The biaxial strain in the (001) plane required for a chosen mean nearest-neighbour distance in Au2PbP2 (Cmcm)

Our task is to locate the biaxial strain in the (001) plane that brings the mean nearest-neighbour distance of Au2PbP2 (Cmcm) to 2.3998 Å, within 0.0020 Å, by means of PET-OMAD-S calculations in UPET. The admissible settings for a run are -1.5, -0.75, 0, +0.75 and +1.5 %. No other values can be treated.

Starting at 0 %, we obtain 2.3922 Å. Because stretching a crystal usually moves its atoms apart, a result that is too low tells us on which side of the current setting to look. The next run uses +1.5 % and yields 2.4084 Å. A linear estimate from the last two results places the target near +0.70 %. We therefore run at +0.75 %, the nearest setting available, and obtain 2.3997 Å. This agrees with the target within the tolerance, and the search concludes.